Biaxial strain in the (100) plane and the static permittivity of AlBN2 (P-4m2)

Task: find the biaxial strain in the (100) plane at which AlBN2 (P-4m2) has a static permittivity of 10.2 (tolerance 0.1). Method: PBE, in VASP. Given: calculations can be carried out at -2, -1, 0, +1 and +2 % and at no intermediate or further setting.

First run, at 0 %: 10.6.

The result exceeds the target. To find the direction, a second run is made at -2 %, giving 10.2. This is close enough to the target, and the search ends here after two runs.